**Picking out one of the crystals that contain selenium with a given density**

Here there are 10 crystals that contain selenium, and the goal is the one whose density comes to 2.936 g/cm³, within 0.100 g/cm³. Each candidate is calculated separately with PBE, using ABINIT 10.8.3.

The table below gives the mean atomic mass, which we already have for each candidate.

```
candidate	structure	mean atomic mass (u)
ZnIn2Se4	spinel	87.27
Hg2TeSe	R3m	151.94
Na2Se	P6_3/mmc	41.65
GeSnSeS	P4/mmm	75.59
ZnCd3Se4	P-43m	89.81
Cd2SeS	P3m1	83.96
MgHgTeSe	R3m	107.87
Mg3CdSe4	P-43m	62.65
Cd4SeS3	Amm2	78.10
Sc3CuTeSeS3	P-6	55.69
```

What guides the choice is a trend in earlier results for crystals that contain selenium: where the mean atomic mass is higher, the density is mostly higher too. We start with ZnIn2Se4, and its density comes out as 5.614 g/cm³. We're above the target, so we pick Na2Se, whose mean atomic mass of 41.65 u is lower. That gives 2.925 g/cm³. That settles it: this crystal is the one we were looking for.